We search 8 crystals that contain lanthanum for a formation energy of -2.798 eV/atom, within 0.100 eV/atom, and calculate the formation energy for one candidate at a time with MACE-MPA-0 in MACE.

The following table shows the volume per atom of the candidates, which earlier calculations provide.

```
candidate  structure  volume per atom (Å³)
LaSmCuO4        I4mm                13.989
LaTiSi        I4_1md                23.951
La2YScO6        Amm2                15.349
La3Pd3As4      I-43d                22.862
LaLuAl2O6      I-42m                10.591
LaYAl2O6       Fm-3m                10.709
KLaHf2Se6     P4/mmm                28.017
NaLaBiI       P4/mmm                35.972
```

The choice follows a trend from earlier results. In crystals that contain lanthanum, the formation energy is mostly higher when the volume per atom is larger. For the first candidate, LaTiSi, we obtain -0.319 eV/atom. With the result above the target, we turn to a smaller volume per atom. The candidate LaLuAl2O6 has a volume per atom of 10.591 Å³ and gives -3.432 eV/atom. A linear estimate from the last two results points to a volume per atom of about 13.312 Å³. LaSmCuO4 comes closest among those left, with 13.989 Å³, and gives -2.782 eV/atom. The search stops here, after three runs, because this crystal meets the target closely enough.